## Searching crystals that contain lutetium for a target band gap

This search covers 14 crystals that contain lutetium. The goal is a band gap of 0.8 eV within 0.2 eV, and we calculate candidates one at a time using SCAN in VASP. Before these calculations, all structures were relaxed with r2SCAN.

The following table gives the known mean atomic mass of each candidate.

```
candidate,mean atomic mass (u)
LuPtSn (P-62m),162.9
LuY2ScO6 (I-42m),49.4
Lu2TaNbO8 (P2),62.6
LuNbO4 (P2/c),55.3
LuScTi2O7 (C2),38.9
NaLuRhSb (P-43m),105.7
NaLuRhSb (F-43m),105.7
NaLi2Lu3Rh3Sb3 (Imm2),103.0
LuNbPb2O6 (P4/mmm),77.8
LuInO3 (R-3c),67.6
LuScTi2O7 (C2/c),38.9
LuBO3 (R-3c),46.8
Ba2LuCu3O6 (P4/mmm),61.4
LuScTi2O7 (C2/m),38.9
```

Among crystals that contain lutetium, a higher mean atomic mass has mostly gone with a smaller band gap in earlier results. We use that to guide the choice.

1. We start with LuNbO4, which gives a band gap of 3.8 eV.
2. The value lies above the target, and NaLuRhSb (P-43m), whose mean atomic mass of 105.7 u is higher, is tried next. The result is 0.0 eV.
3. Following a straight line through the two latest results, we aim for a mean atomic mass of about 95.1 u. That points to NaLi2Lu3Rh3Sb3 (103.0 u), which gives 0.3 eV.
4. That is too low, so a crystal with a lower mean atomic mass is next: LuNbPb2O6, whose mean atomic mass is 77.8 u. It gives 0.9 eV.

That fits the target of 0.8 eV, so this crystal is the answer.